### Screening crystals that contain tantalum by density

Here I try to find, out of 12 crystals that contain tantalum, one whose density is 2.88 g/cm³ within 0.30 g/cm³. Each candidate is calculated separately with PBE in VASP. Below, the candidates are listed with their known mean atomic mass.

| candidate | structure | mean atomic mass (u) |
|---|---|---|
| TaGa3 | I4/mmm | 97.53 |
| Ca3Ta | P6_3/mmc | 75.30 |
| K3TaH6 | Fm-3m | 30.43 |
| Ta2Mo | Immm | 152.62 |
| TiTa4 | P6/mmm | 154.33 |
| KTaSe2 | I4/mmm | 94.50 |
| Ta3AlN4 | P4/mmm | 78.23 |
| Ta2Al3 | P-3m1 | 88.57 |
| Ta4Ge3 | Pm-3m | 134.53 |
| TaC3 | P6/mmm | 54.25 |
| Sc3Ta | P6_3/mmc | 78.95 |
| TaI | P6/mmm | 153.93 |

For crystals that contain tantalum, a higher mean atomic mass has mostly gone with a higher density in earlier results, and this guided my choice.

Ta4Ge3 comes first, and its density is 10.35 g/cm³.

That is too high, so I take a crystal with a lower mean atomic mass next: TaC3, with 54.25 u. It gives 6.67 g/cm³.

To bring the value down, I pick K3TaH6, with a lower mean atomic mass (30.43 u), and get 2.89 g/cm³.

This crystal meets the target of 2.88 g/cm³, which ends the search.